At which thickness of a film with (100) faces does the minimum direct gap of YSc2InN4 (I4/mmm) come to 0.985 eV, to within 0.008 eV? We answer this question with RPBE calculations in SIESTA. All structures entered the calculations in the form obtained from an earlier relaxation with PBEsol. The search is restricted to the settings at which runs can be performed, namely 4.6, 7, 9.3 and 11.6 Å.

A first calculation at 11.6 Å gives a value of 0.970 eV. The first run was placed at one end of the range of settings, and its result came out too low. Only settings on one side are left to try, so the search moves to 7 Å, which gives 1.081 eV.

The runs at 7 Å and 11.6 Å bracket the target. A calculation at 9.3 Å, between these two, gives 0.990 eV. This value is close enough to 0.985 eV, and the search is complete after three runs.